Search over pressure for a target lattice parameter c of NaLiI6O16 (P-4)

The aim was to find the pressure at which the lattice parameter c of NaLiI6O16 (P-4) reached 5.6641 Å, within 0.0300 Å. This was answered with PET-OMat-S calculations in UPET. The set of settings was fixed in advance at 0, 2.5, 5 and 10 GPa, so runs could be made at these values only.

At 10 GPa, the first run gave 5.4641 Å. The next setting, 5 GPa, was chosen on the side indicated by the fact that pressure usually shortens the lattice parameters, as the value so far was too low. It gave 5.6582 Å. With this the target was reached within the tolerance. The search took two runs in total.